# Controlling the formation energy of PtAs2 (Pa-3) through the share of Pt replaced by Ni

The question addressed here was at which share of Pt replaced by Ni the formation energy of PtAs2 (Pa-3) would equal -0.43 eV/atom to within 0.02 eV/atom. It was answered with r2SCAN calculations in GPAW 26.7.0. The grid of settings comprised 0, 25, 50, 75 and 100 % only.

The first run, at 75 %, gave -0.34 eV/atom. The value was too high. To establish which way to proceed, a second run was carried out at 100 %, with the result -0.27 eV/atom. A linear estimate from the last two runs placed the target near 43 %, so the next run was made at 50 %, the closest available setting. It gave -0.42 eV/atom. This lay close enough to the target of -0.43 eV/atom, and the search stopped after three runs.